**Finding the strain along [100] under uniaxial stress that gave TaNb2AsP2 (Cm) a set mean nearest-neighbour distance**

The question was at which strain along [100] under uniaxial stress the mean nearest-neighbour distance of TaNb2AsP2 (Cm) came to 2.5586 Å, within 0.0005 Å. This was answered by PBE calculations in VASP. Runs were possible only at -1, 0, +1 and +2 %.

First run at 0 %: 2.5537 Å. Since the value was too low and stretching a crystal usually moves its atoms apart, the setting was moved to +1 %. That run gave 2.5569 Å. From a straight line through the last two points, the target lay at about +1.5 %. At +2 %, the nearest available setting, the result was 2.5595 Å. The search ended without a match. The target, 2.5586 Å, lay between the results for +1 % and +2 %, two neighbouring settings, yet both missed it by more than the tolerance. +2 % came closest at 2.5595 Å. Linear interpolation put the target at roughly +1.7 %.